Which share of Zn replaced by Hg yields the wanted transverse speed of sound for ZnTe (zinc blende)

Runs with PET-OMAD-S in UPET search for the share of Zn replaced by Hg that brings the transverse speed of sound of ZnTe (zinc blende) to 1.345 km/s, within 0.050 km/s. The available settings are 0, 25, 50, 75 and 100 %, and nothing in between can be run.

A first calculation at 25 % returns 1.762 km/s. Above target. A second run at 0 % is needed to see the direction, and it gives 2.025 km/s. The last two results, joined by a straight line, point to about 65 %. At 75 %, the closest setting, the value is 1.358 km/s. Here the search ends, since the result is within the tolerance.